Calculations with LDA, done in Quantum ESPRESSO, are used to find the pressure at which the minimum optical phonon frequency of LiCu2Si (Heusler) comes to 185.89 cm⁻¹, within a tolerance of 2.00 cm⁻¹. For reference, the available settings are 0, 5, 10, 15 and 20 GPa, and no others.

The search starts at 10 GPa, with a result of 173.17 cm⁻¹. This is too low. One run does not show which way to go, so a second run is made at 0 GPa. It gives 148.21 cm⁻¹.

A linear estimate based on the two most recent runs points to about 15.1 GPa. Running at the nearest setting, 15 GPa, gives 184.85 cm⁻¹. With this, the target of 185.89 cm⁻¹ is reached within the tolerance, and no further runs are needed.